The question is which of 8 crystals of space group R3m that contain nitrogen has a Fermi velocity of 8.68 ×10⁵ m/s, within 0.10 ×10⁵ m/s. The Fermi velocity is calculated with HSE06 in the unnamed plane-wave code, for one candidate at a time.

Earlier calculations give the mean nearest-neighbour distance for every candidate. They are listed below.

| candidate | mean nearest-neighbour distance (Å) |
|---|---|
| HfTiCN | 2.1926 |
| TaNbCN | 2.1780 |
| ZrTaCN | 2.2252 |
| HfTaCN | 2.2234 |
| TaMoCN | 2.1249 |
| ZrHfCN | 2.2926 |
| TiTaCN | 2.1501 |
| TiVCN | 2.0668 |

For crystals of space group R3m that contain nitrogen, a larger mean nearest-neighbour distance mostly goes with a higher Fermi velocity. The search uses this as a guide. ZrHfCN is the first candidate. Its Fermi velocity is 9.92 ×10⁵ m/s. This is too high. So the next candidate should have a smaller mean nearest-neighbour distance. It is ZrTaCN, with a mean nearest-neighbour distance of 2.2252 Å. It gives 8.71 ×10⁵ m/s. This crystal is the one sought. The search took two runs.